We set out to find which strain along [010] under uniaxial stress gives Al2O3 (C2/m) a density of 3.479 g/cm³, within 0.004 g/cm³, by calculating with PBE in VASP 6.6.1. The choice is limited, as the calculations can be carried out only at 0, +1.5, +3 and +4.5 %.

Starting at +3 %, we obtain 3.453 g/cm³. So far the value is too low. Since stretching a crystal usually lowers its density, the next setting to try is 0 %, which gives 3.509 g/cm³. If the last two results are joined by a straight line, the target lies at about +1.6 %. The nearest setting available, +1.5 %, gives 3.480 g/cm³. This falls within the tolerance of the target, and the search ends after three runs.